### Finding the strain along [001] under uniaxial stress at which Co3PtSi2Ge2 (Pm) reaches a target volume per atom

The question here is at which strain along [001] under uniaxial stress the volume per atom of Co3PtSi2Ge2 (Pm) reaches 13.09 Å³, within 0.01 Å³. Calculations with r2SCAN in VASP 6.6.1 are used to answer it. Within this work, runs are possible at -2, -1, 0, +1 and +2 % and at no other settings.

Starting at 0 %, the calculation gives 13.04 Å³. It is known that stretching a crystal usually gives it more volume. With the present value too low, the next run therefore uses +1 %, which yields 13.09 Å³. This is within the tolerance, so the search ends here.